The aim is to find the share of Sn replaced by Hf at which SnS2 (Fd-3m) has a lattice parameter a of 10.326 Å to within 0.008 Å, using PBEsol in VASP. Only 0, 25, 50, 75 and 100 % can be used as settings for the runs.

The first run, at 50 %, gives 10.302 Å. Too low, but a single run gives no direction, so we added a run at 75 %. It gives 10.256 Å. This went in the wrong direction. Turning to the other side, the run at 25 % gives 10.331 Å. That falls within the tolerance, which ends the search after three runs.